Among 13 crystals of space group Cm that contain oxygen, a crystal with an effective electron mass of 0.59 mₑ (tolerance 0.03 mₑ) is sought. Candidates are calculated one after the other with PBE using VASP.

Values of the band gap are available for all candidates from earlier calculations. They are set out in the following table.

| candidate | band gap (eV) |
|---|---|
| ZrSi2SnO8 | 3.45 |
| MgHfO3 | 3.65 |
| Ge4SN4O | 2.25 |
| Al2GaInSiO8 | 2.21 |
| Y4S5O | 1.91 |
| BaSrIn2O5 | 0.95 |
| MgZn3Cd3O7 | 0.34 |
| Na3LiC2O6 | 3.82 |
| Na2TaNbO6 | 2.23 |
| ScIn3O6 | 1.57 |
| Ga2SiGeO7 | 2.48 |
| MgZn4SnO6 | 0.60 |
| Hf2SiGeO8 | 4.31 |

In earlier results for crystals of space group Cm that contain oxygen, the band gap and the effective electron mass mostly rise together: a larger band gap is accompanied by a larger effective electron mass. The choice of candidates follows this trend.

The search is begun with Na3LiC2O6, for which 0.66 mₑ is obtained.

Since the result is too high, a smaller band gap is required. The candidate MgHfO3 (3.65 eV) gives 1.60 mₑ.

Contrary to the rule of thumb, the result for MgHfO3 moved away from the target. The band gap is therefore not a sufficient guide, and the search is continued. As the value lies above the target, MgZn4SnO6 is selected, having a smaller band gap of 0.60 eV. It gives 0.40 mₑ.

A straight line through the last two results puts the target at a band gap of about 1.08 eV. Of the remaining candidates, BaSrIn2O5 comes nearest (0.95 eV) and gives 0.27 mₑ.

With BaSrIn2O5, the distance to the target increases, so the band gap cannot be the only relevant quantity. The search is carried on. As the value lies below the target, Y4S5O is selected, having a larger band gap of 1.91 eV. It gives 0.58 mₑ.

This crystal is accordingly taken as the one that was looked for, and no further crystals are examined.